One candidate at a time, PBEsol calculations in VASP 6.6.1 give the net spin moment per atom of 10 films that contain cobalt, with the aim of reaching 1.26 μB within 0.07 μB. Earlier calculations give the following density of states near the Fermi level for each of the candidates.

```
candidate              crystal structure                    film  DOS within 0.2 eV of the Fermi level (states/eV per atom)
CoCuAg(11-20)                       P3m1                   4.0 Å                                                        0.9
CdCoIrSi(110)                       P4mm                   6.0 Å                                                        0.9
FeCo3(001)                             –  8 Å, Fe at the surface                                                        1.1
FeCoNi3(100)                           –  7 Å, Co at the surface                                                        1.4
FeCo2Pt3(110)                     P4/mmm                   5.6 Å                                                        1.4
Al13Co6Ni3Pt2Ir6(110)                  –  8 Å, Pt at the surface                                                        0.7
Fe4CoPt5(110)                     P4/mmm                   3.8 Å                                                        1.0
Fe3CoNiPt(110)                      P4mm                   5.6 Å                                                        0.9
AlCoCu(110)                         I4mm                   4.0 Å                                                        0.9
Fe2CoNi(100)                        Pmma                   3.5 Å                                                        1.4
```

In earlier results for films that contain cobalt, a larger net spin moment per atom is mostly found together with a higher density of states near the Fermi level. This helps in picking the next candidate.

For the first candidate, CdCoIrSi(110), the calculated net spin moment per atom is 0.16 μB. The result lies below the target. The next candidate therefore has a higher density of states near the Fermi level: FeCoNi3(100), at 1.4 states/eV per atom, which gives 1.30 μB. This crystal is the one that was looked for, and the search ends after two runs.